**A screen of crystals of space group P6_3/mmc for a chosen volume per atom**

This search looks among 13 crystals of space group P6_3/mmc for one whose volume per atom equals 18.26 Å³, within 0.60 Å³. Candidates are calculated one after the other with PBE in VASP 6.6.1.

For all candidates, the mean atomic mass is available before the search begins. The values are as follows.

| candidate | mean atomic mass (u) |
|---|---|
| Ga2Tl | 114.61 |
| Be3Se2O | 33.50 |
| RuAs3 | 81.46 |
| NaSr2 | 66.08 |
| Na2S | 26.01 |
| CaSnSe | 79.25 |
| AlTlP | 87.45 |
| FeSi3 | 35.02 |
| Zr2Ti | 76.77 |
| MoSn3 | 113.02 |
| Mg5O | 22.92 |
| Sb3S | 99.34 |
| CaInH3 | 31.58 |

The choice of candidates is guided by earlier results for crystals of space group P6_3/mmc: there, a higher mean atomic mass mostly comes with a larger volume per atom.

Starting with Zr2Ti, the calculated volume per atom is 21.41 Å³.

Because the value is too high, the search turns to NaSr2, which has a lower mean atomic mass (66.08 u). The calculation gives 49.50 Å³.

The value for NaSr2 went in the wrong direction, despite what the mean atomic mass suggested. The mean atomic mass alone does not fix the result, so the search carries on. Because the value is too high, the search turns to Mg5O, which has a lower mean atomic mass (22.92 u). The calculation gives 18.20 Å³.

This value matches 18.26 Å³ within the tolerance, so this crystal is the one that was looked for.